We search among 14 crystals of space group Pmm2 that contain phosphorus for one with a volume per atom of 15.9 Å³. A difference of 1.0 Å³ is allowed. Each candidate is calculated in turn with rev-vdW-DF2 in CP2K 2026.2. The mean atomic mass is already known for every candidate. The table lists it.

| candidate | mean atomic mass (u) |
|---|---|
| Al4Bi2SbP | 84.83 |
| Al4SbAs2P | 51.31 |
| ZnSnAsP | 72.50 |
| Al3InAsP3 | 45.45 |
| GaInAsP | 72.61 |
| BaPbPI | 125.60 |
| Al2Ga2PN3 | 33.30 |
| Al2B2PN3 | 18.57 |
| AlGaBiP | 84.16 |
| GaInSbP | 84.32 |
| Al2In2PN3 | 44.57 |
| AlGaSbP | 62.36 |
| SrPbPI | 113.17 |
| TaNbP2 | 83.95 |

Earlier results hold a useful hint for crystals of space group Pmm2 that contain phosphorus. Those with a higher mean atomic mass tend to have a larger volume per atom. So the mean atomic mass guides the search.

The search begins with ZnSnAsP, which gives 24.9 Å³. This lies above the target. So we move to a lower mean atomic mass. Al3InAsP3 has 45.45 u and gives 22.7 Å³. This is too high. So we pick a crystal with a lower mean atomic mass: Al2Ga2PN3, with 33.30 u. It gives 13.1 Å³. A linear estimate through the two most recent results gives a mean atomic mass of about 36.84 u. Of the candidates still available, Al2In2PN3 lies nearest at 44.57 u, and its result is 15.2 Å³. This crystal meets the target of 15.9 Å³. The search ends after four runs.